Search for a target longitudinal speed of sound among crystals of space group P4/mmm that contain molybdenum

Among 11 crystals of space group P4/mmm that contain molybdenum, one with a longitudinal speed of sound of 4.7 km/s within 0.1 km/s is sought. Each candidate is calculated separately using EAM in LAMMPS.

For each candidate, the mean nearest-neighbour distance is already known from earlier calculations and is shown in the table.

```
candidate  mean nearest-neighbour distance (Å)
WMo                                     2.7365
TaCo6Mo                                 2.5833
TiMo3                                   2.7403
Ta5CoMo4                                2.7465
Ta4Co2WMo                               2.7435
TaMo2                                   2.7619
WMo3                                    2.7335
Ta3Mo                                   2.8222
CoMo3                                   2.6840
TiFe2Mo                                 2.6047
Ta5W4Mo                                 2.7917
```

Among crystals of space group P4/mmm that contain molybdenum, a larger mean nearest-neighbour distance has mostly gone together with a lower longitudinal speed of sound in earlier results, and the choice was made accordingly. For the first candidate, WMo, the result is 5.7 km/s. Because the result is too high, Ta3Mo is calculated next, as its mean nearest-neighbour distance of 2.8222 Å is larger. It gives 4.5 km/s. A straight line through the last two results puts the target at a mean nearest-neighbour distance of about 2.8079 Å. Of the crystals left, Ta5W4Mo comes nearest, at 2.7917 Å, and gives 4.6 km/s. The search ends here, as this crystal fits the target. In total, three runs were made.